Which biaxial strain in the (001) plane gives BaSrHfTiO6 (P4/nmm) a mean nearest-neighbour distance of 2.146 Å, to within 0.001 Å? Calculations with PBEsol in the unnamed code are used to find out. Consider only -2.25, -1.5, -0.75 and 0 %, since runs at any other setting are not possible here.

The first run, at -0.75 %, gives 2.141 Å. The value so far is too low. Since stretching a crystal usually moves its atoms apart, the next setting is 0 %. It gives 2.147 Å. Since this agrees with the target 2.146 Å within the tolerance, the search stops here. An interpolation between the calculated points places an exact 2.146 Å at roughly -0.125 %.